## Finding the biaxial strain in the (001) plane that gives Ba2BiSbO6 (Fm-3m) a chosen minimum direct gap

For Ba2BiSbO6 (Fm-3m), we look for the biaxial strain in the (001) plane that gives a minimum direct gap of 3.894 eV, accepting a deviation of 0.007 eV. The runs are done with GPAW 26.7.0 at the HSE06@PBE level. We took the crystal structures from an earlier relaxation with r2SCAN. Each run must use one of the settings -1.2, 0, +1.2 and +2.4 %. Other settings are not available.

The first run, at 0 %, gives 4.003 eV. Too high. To learn the direction, we make a second run at -1.2 %, which yields 4.040 eV.

Wrong direction. A run on the other side, at +1.2 %, gives 3.949 eV. A straight line through the last two runs reaches the target at about +2.7 %. The nearest available setting is +2.4 %, which gives 3.898 eV. The result is within the tolerance, which completes the search. In total we made four runs.